Calculations with PBEsol in GPAW were used to determine the biaxial strain in the (110) plane at which CdCu2SnTe4 (I-42m) attains an in-plane stress of 1.128 GPa, within 0.200 GPa. Only the settings -2.4, -1.2, +1.2 and +2.4 % are accessible in the present set of runs.

We started at −1.2 %, which gives −1.045 GPa. At this stage the result was too low. It is known that more stretching needs more tensile stress, so +2.4 % was chosen next, giving 2.042 GPa. A straight line through the last two runs reaches the target at about +1.3 %. The nearest available setting, +1.2 %, gives 1.020 GPa. No further settings were tried, as this value falls within the tolerance. The search thus required three runs.

All calculations from this search appear in the following table, in the order in which they were run.

| strain (%) | in-plane stress (GPa) |
|---|---|
| −1.2 | −1.045 |
| 2.4 | 2.042 |
| 1.2 | 1.020 |